Search among crystals that contain indium for a prescribed minimum optical phonon frequency

The search covers 10 crystals that contain indium, with the aim of finding a minimum optical phonon frequency of 93.3 cm⁻¹ (tolerance 3.0 cm⁻¹). Candidates were calculated one after another with PBEsol in the unnamed code.

The table below lists the volume per atom of each candidate as known from earlier calculations.

| candidate | structure | volume per atom (Å³) |
|---|---|---|
| GaInSb2 | R3m | 31.573 |
| ScAl2InN4 | P3m1 | 12.594 |
| Al3InAs4 | Amm2 | 24.062 |
| Mg3In2 | R-3m | 23.074 |
| AlIn2Sb2As | P3m1 | 30.514 |
| Ga2InN3 | Imm2 | 12.613 |
| GaInCdTe4 | I-4 | 32.647 |
| In4BiSb3 | P-43m | 35.428 |
| Al4InN5 | R-3m | 9.128 |
| InAu2PdSb | P3m1 | 21.165 |

Among crystals that contain indium, a larger volume per atom has mostly gone with a lower minimum optical phonon frequency in earlier results, and the selection was made accordingly.

1. The search starts with GaInCdTe4, which gives 46.9 cm⁻¹.
2. The result is too low. The next candidate, InAu2PdSb, has a smaller volume per atom (21.165 Å³) and gives 73.0 cm⁻¹.
3. A straight line through the last two points reaches the target at a volume per atom of about 12.235 Å³. Among the candidates not yet calculated, ScAl2InN4 (12.594 Å³) is closest and yields 74.7 cm⁻¹.
4. To raise the result, a candidate with a smaller volume per atom was selected: Al4InN5, with 9.128 Å³. It gives 118.0 cm⁻¹.

The search was stopped after four runs. According to the results so far and the rule used to select candidates, the sought crystal should have a volume per atom in the range 9.128 Å³ to 12.594 Å³. No untried candidate lies in this range, and the closest value obtained was 74.7 cm⁻¹, for ScAl2InN4.